Among 8 crystals of space group P-42_1m, I searched for one with a Young's modulus of 245 GPa, within 7 GPa. The calculations used SevenNet-l3i5 in SevenNet, one candidate per run. The formation energy of every candidate is already known from earlier calculations. I have listed them below.

\begin{tabular}{lr}
\hline
candidate & formation energy (eV/atom) \\
\hline
SnSiO4 & -2.011 \\
Sr2CdSi2O7 & -2.687 \\
GeSnO4 & -1.589 \\
ZrGeO4 & -2.367 \\
HfSnO4 & -2.565 \\
AlGaTeO6 & -1.800 \\
ZrHfN & -1.264 \\
MgZnF4 & -2.964 \\
\hline
\end{tabular}

For crystals of space group P-42_1m, earlier results link the two properties. Those with a higher formation energy mostly have a higher Young's modulus. I picked candidates on that basis. The search began with SnSiO4. That gives 306 GPa. That is too high. So the next candidate has a lower formation energy: ZrGeO4, at -2.367 eV/atom. It gives 246 GPa. That settles it, after two runs in total.